# Screening crystals of space group Cm for a target bulk modulus

Aim: among 11 crystals of space group Cm, find one with a bulk modulus of 78.67 GPa, within 5.00 GPa. Candidates are calculated one by one with PET-OMAD-S in UPET 0.3.1.

The volume per atom of every candidate is known from earlier calculations and listed below.

```
candidate     volume per atom (Å³)
AlB5As3N3                   10.400
Ge9Sn                       23.891
VGaC2                       11.853
AlIn5As6                    27.276
ZrNbV4                      15.274
Al2B3P4N                    15.273
Y3Al3In2N8                  11.690
Cd8Te6SeS                   32.144
AlGaIn4As2P4                24.457
Bi2Sb2Te5Se                 31.730
VW3CN3                      10.918
```

The choice is guided by earlier results for crystals of space group Cm: a larger volume per atom has mostly come with a lower bulk modulus. First up is VGaC2, at 169.64 GPa. The result is too high. Next comes Ge9Sn, whose volume per atom is larger (23.891 Å³). It gives 59.46 GPa. To go up, the next choice is ZrNbV4, whose volume per atom of 15.274 Å³ is smaller. It gives 143.99 GPa. Outcome: none. By the search rule and the results so far, the volume per atom should lie between 15.274 Å³ and 23.891 Å³. No remaining candidate has a volume per atom in that interval. The nearest value came from Ge9Sn (59.46 GPa).